The task was to identify, among 12 tungsten-doped crystals that contain nitrogen, a crystal with a change in volume per atom of -0.87 % ± 0.04 %. I calculated candidates one by one using r2SCAN in the unnamed plane-wave code.

The table below gives the distance to the site's neighbours of each candidate, taken from earlier calculations.

| candidate | crystal structure | defect | mean distance to neighbours (Å) |
|---|---|---|---|
| TiMoN2 | C2/m | W-doped, cell of 32 atoms | 2.130 |
| Ta4Nb4CN3 | P3m1 | W-doped, cell of 48 atoms | 2.153 |
| HfTi4N5 | R-3m | W-doped, cell of 40 atoms | 2.214 |
| TaNb4N5 | P-6m2 | W-doped, cell of 40 atoms | 2.195 |
| ZrN | rock salt | W-doped, cell of 32 atoms | 2.284 |
| Ti3Nb2CN4 | Cm | W-doped, cell of 30 atoms | 2.178 |
| Ti2AlN | P6_3/mmc | W-doped, cell of 32 atoms | 2.136 |
| TiNb4N5 | I4/mmm | W-doped, cell of 50 atoms | 2.202 |
| HfTiN2 | P-6m2 | W-doped, cell of 36 atoms | 2.148 |
| TiCrN2 | R-3m | W-doped, cell of 28 atoms | 2.125 |
| Zr2NbC2N | P-3m1 | W-doped, cell of 24 atoms | 2.247 |
| MoN | P6_3mc | W-doped, cell of 32 atoms | 2.158 |

Among tungsten-doped crystals that contain nitrogen, earlier results indicate that a larger distance to the site's neighbours usually comes with a smaller change in volume per atom. This tells me which candidate to try.

1. I started with W-doped TiCrN2 and obtained 0.63 %.
2. Since the value exceeds the target, I took W-doped ZrN, whose distance to the site's neighbours is larger at 2.284 Å. The result was -1.19 %.
3. The two latest results, joined by a straight line, point to a distance to the site's neighbours of roughly 2.256 Å. I chose W-doped Zr2NbC2N, whose distance to the site's neighbours of 2.247 Å is closest, and got -0.88 %.

With this result inside the tolerance, I have found the crystal, after three runs.